Here the biaxial strain in the (11-20) plane is varied until the strain normal to the plane of GeSn2Te3 (P-3m1) lies within 0.100 % of -1.049 %. Every run uses PET-MAD-S 1.6 and the program UPET 0.3.1. The settings at which a run can be made are -2, -1, +1 and +2 %, and none besides.

A first calculation at -1 % yields 0.662 %. It is known that a crystal that is stretched in a plane usually gets thinner across it. With the present result too high, that points us towards +2 %, and the calculation there gives -1.311 %.

With the target bracketed by -1 % and +2 %, the next trial is at +1 %, which returns -0.661 %. Between +1 % and +2 % there are no further settings, and although their results straddle -1.049 %, neither is close enough. We report +2 % as the closest, at -1.311 %. Drawing a straight line between the two results, the target would be met at about +1.6 %.